The aim is to find, among 9 films that contain germanium, a crystal with a work function of 4.325 eV, accepted within 0.020 eV. Each candidate is calculated separately with PBEsol, using GPAW. The table below lists the mean nearest-neighbour distance of each candidate, taken from earlier calculations.

```
candidate          crystal structure    film  mean nearest-neighbour distance (Å)
MoGe2(100)                      Pnma   9.5 Å                               2.5703
Hf3Ge2(100)                   P4/mbm   3.5 Å                               2.7416
ZrGe(001)                  rock salt  21.6 Å                               2.6802
NiPdGe2(100)                  Pmn2_1   5.3 Å                               2.3549
HfGe2(001)                      Cmcm   9.4 Å                               2.6391
VGe2(0001)                    P6_222   4.4 Å                               2.5014
CoPdSiGe(001)                   P2_1   9.4 Å                               2.3477
Mn2Co2SiGe(11-20)              P-6m2   7.9 Å                               2.3569
Co2NiGe(110)                 Heusler   7.9 Å                               2.3990
```

Earlier results for films that contain germanium show that those with a larger mean nearest-neighbour distance mostly have a smaller work function. The next candidate is chosen with this in mind.

1. The first crystal to be calculated is MoGe2(100), and the result is 4.829 eV.
2. The result is above the target. The search therefore moves to a crystal with a larger mean nearest-neighbour distance, Hf3Ge2(100) (2.7416 Å), which gives 3.979 eV.
3. From the last two points, a straight line predicts a mean nearest-neighbour distance of roughly 2.6719 Å. The nearest remaining crystal is ZrGe(001), with 2.6802 Å. It yields 4.339 eV.

With this result inside the tolerance, the crystal is identified, and the workflow stops after three runs.